To find the biaxial strain in the (0001) plane at which Al2AsP (R3m) attains a volume per atom of 22.057 Å³, within 0.050 Å³, we performed a series of PET-MAD-S 1.6 calculations with UPET. Since runs are possible only at -1, 0, +1 and +2 %, the answer is restricted to these values.

The search started from 0 %, which gives a value of 21.701 Å³.

It is known that stretching a crystal usually gives it more volume. As the current result was too low, this pointed to +1 % as the next setting, and the run there gave 22.033 Å³.

This is close enough to the target of 22.057 Å³ to fall within the tolerance, which ended the search.